## Maximum zone-centre phonon frequency without LO shift across crystals of space group P-4m2: finding a suitable candidate

The task is to find which of 11 crystals of space group P-4m2 has a maximum zone-centre phonon frequency without LO shift of 551.21 cm⁻¹, within 20.00 cm⁻¹. The maximum zone-centre phonon frequency without LO shift is computed with SevenNet-0 in SevenNet, one candidate at a time. The table below lists the volume per atom of each candidate, taken from earlier calculations.

```
candidate    volume per atom (Å³)
NbBiO4                       12.8
GaIn2Cu3Se6                  24.5
LuTaN2F2                     11.8
HfTaO4                       11.1
WSiC2                        11.5
HfTiO4                       10.7
HfTi3S8                      18.4
Al2Ga4Sb3P3                  24.8
ScZnGaC2                     13.6
Al2RuMo5                     15.3
MgZnTe2                      31.9
```

Earlier results for crystals of space group P-4m2 show that those with a larger volume per atom mostly have a lower maximum zone-centre phonon frequency without LO shift. We use this to guide the choice of the next candidate. Run 1: WSiC2, giving 685.43 cm⁻¹. Since the value is too high, the next choice is HfTi3S8, whose volume per atom of 18.4 Å³ is larger. It yields 320.81 cm⁻¹. A straight line through the last two results suggests a volume per atom near 14.0 Å³. ScZnGaC2, at 13.6 Å³, is the nearest remaining candidate and yields 562.84 cm⁻¹. That meets the requirement, and this crystal is the one the search was after. The search took three runs.